Question: which of the 11 crystals that contain zinc reaches a minimum direct gap of 3.1 eV, within 0.1 eV? It is answered by calculating one candidate at a time with LDA in SIESTA.

Known volumes per atom of the candidates, from earlier calculations, are listed below.

```
candidate             volume per atom (Å³)
LiZnP (half-Heusler)                14.783
Sr2ZnMoO6 (Fm-3m)                   12.041
Mg3Zn2S5 (I4/mmm)                   16.499
Zn6TeSe5 (P3m1)                     22.545
MgZn3O4 (Cm)                        11.439
CaZn2P2 (P-3m1)                     17.970
NaScZn4N4 (P2/m)                    10.862
Zn2Al3InO8 (R-3m)                    9.989
ZnSiO3 (C2/m)                        9.199
ZnAl2SnN4 (Pm)                      11.693
MgZnO2 (P4/mmm)                      9.250
```

Since earlier results for crystals that contain zinc mostly pair a larger volume per atom with a smaller minimum direct gap, this trend directs the search.

The search begins with LiZnP, which gives 1.8 eV. The result lies below the target, so ZnSiO3, whose volume per atom is smaller at 9.199 Å³, is tried. It gives 3.3 eV. The straight line through the last two points meets the target at a volume per atom near 9.944 Å³. The candidate closest to this is Zn2Al3InO8 (9.989 Å³): 3.2 eV. Since this result meets the target within the tolerance, this crystal is the answer.